Screening crystals that contain cadmium for a chosen maximum zone-centre phonon frequency without LO shift

The aim was to find, among 12 crystals that contain cadmium, one whose maximum zone-centre phonon frequency without LO shift is 344 cm⁻¹ to within 9 cm⁻¹. I used PET-MAD-S 1.6 in UPET and calculated one candidate at a time.

The known mean atomic mass of the candidates is as follows.

```
candidate,mean atomic mass (u)
Lu6CdAu (Pm-3),169.90
ZnCd3Te4 (Pm),114.13
Zn3Cd2Se2S3 (R3m),67.51
Mg3Cd5SeS7 (R3m),58.65
AlInCdTe4 (I-4),109.23
CdSe (wurtzite),95.69
CdPbTeSe (P3m1),131.55
CdO (P4_2/mnm),64.20
Cd3Pb3Te4Se2 (P3m1),135.60
Sc4ZnCdSe8 (C2),70.67
CdAg5Sn2 (Pmm2),111.15
ZnCdSeS (R3m),72.21
```

For crystals that contain cadmium, earlier results indicate that a higher mean atomic mass mostly goes with a smaller value of maximum zone-centre phonon frequency without LO shift, and I chose the candidates with this in mind. A first run for ZnCd3Te4 gives 171 cm⁻¹. That is too low, so I turned next to a crystal with a lower mean atomic mass: Mg3Cd5SeS7, whose mean atomic mass is 58.65 u. It gives 395 cm⁻¹. The linear estimate from the last two results is a mean atomic mass of about 71.28 u. Among the remaining crystals, Sc4ZnCdSe8 with 70.67 u is nearest, and its result is 295 cm⁻¹. A straight line through the last two results puts the target at a mean atomic mass of about 64.78 u. Of the remaining candidates, CdO comes closest (64.20 u), and it gives 499 cm⁻¹. The result lies above the target, so the next candidate was Zn3Cd2Se2S3, with a higher mean atomic mass of 67.51 u. Its result is 339 cm⁻¹. So this is the crystal that the search was meant to find, reached after five runs.